To find a crystal among 11 crystals of space group I4mm with a transverse speed of sound of 2.19 km/s to within 0.10 km/s, sequential PET-OMAD-S calculations were carried out in UPET. Values of the volume per atom from earlier calculations were available for all candidates and are given below.

```
candidate    volume per atom (Å³)
ZrIrSi3                     15.81
Ba3Zr2Te3S4                 30.79
Zr3Hf3RuN7                  11.35
HfTiNbC3                    11.09
MoSiGe                      14.03
Sr4H4Br3Cl                  20.35
Zr2NbCN2                    11.63
Hf2NbCN2                    11.35
Hf2TiNb2N5                  10.69
Ti2NbCN2                     9.95
BaGa3Pt                     21.36
```

Among crystals of space group I4mm, a larger volume per atom had mostly gone with a lower transverse speed of sound in earlier results, and this was used to select the next candidate. The search started with Hf2NbCN2 and obtained 3.63 km/s. The result exceeded the target, so a candidate with a larger volume per atom was calculated next. For Sr4H4Br3Cl, with 20.35 Å³, the result was 2.24 km/s. The search among crystals ended here, as this candidate matched the target within the tolerance.